Crystals of three elements screened for a target volume per atom

Target: volume per atom of 12.94 Å³, within 0.60 Å³, among 17 crystals of three elements. Method PBE, program GPAW, one candidate per run. Already available for all candidates is the mean atomic mass:

| candidate | structure | mean atomic mass (u) |
|---|---|---|
| Sn2SbAs | P4/mmm | 108.53 |
| GaInBi2 | R-3m | 150.63 |
| ZrTiH2 | Pmm2 | 35.28 |
| Ge3Te2S | I4/mmm | 84.19 |
| Na6CdCl8 | Fm-3m | 35.60 |
| Mn2ZnS4 | spinel | 43.36 |
| Mo3SiC4 | P-43m | 45.50 |
| YFeO3 | cubic perovskite | 38.55 |
| Al2GaAs3 | P3m1 | 58.08 |
| NaCrF3 | Cmcm | 26.40 |
| GeAs2S4 | Pnma | 50.10 |
| ZrPbH3 | Cmcm | 60.29 |
| FeCo2Te4 | C2/m | 97.73 |
| W2TeO9 | Cmmm | 53.27 |
| LaPd2Ge3 | P6/mmm | 94.94 |
| CoNi2Ru | F-43m | 69.35 |
| Ta2NbTe6 | Cm | 135.60 |

Earlier results for crystals of three elements show that those with a higher mean atomic mass mostly have a larger volume per atom. This trend, which holds for crystals of three elements, was used to guide the choice.

W2TeO9 is calculated first: 15.06 Å³. Above target, hence a candidate with a lower mean atomic mass: Mn2ZnS4 (mean atomic mass 43.36 u) gives 16.83 Å³. The result for Mn2ZnS4 moved away from the target, against the rule of thumb. The mean atomic mass is therefore not all that counts. The search is continued. To bring the value down, NaCrF3 is calculated (mean atomic mass 26.40 u, lower): 12.72 Å³. This result meets the target of 12.94 Å³, so the crystal sought has been found, after three runs.